### Adjusting biaxial strain in the (010) plane to reach a specified minimum direct gap in Cs3Rb2KBr3Cl3 (Cmm2)

At which biaxial strain in the (010) plane does the minimum direct gap of Cs3Rb2KBr3Cl3 (Cmm2) reach 5.25 eV, within 0.01 eV? Calculations with HSE06@PBE in GPAW are used to find it. The structures used here come from an earlier relaxation with PBE. The available settings are 0, +1.2, +2.4 and +3.6 %, and runs at any other setting are not possible.

Run 1, at 0 %: 5.42 eV. Too high at the extreme setting, so the next run moves inward. At +1.2 % the result is 5.34 eV. A straight line through the last two runs reaches the target at about +2.5 %. The nearest available setting is +2.4 %, which gives 5.25 eV. That meets the target of 5.25 eV. Search complete.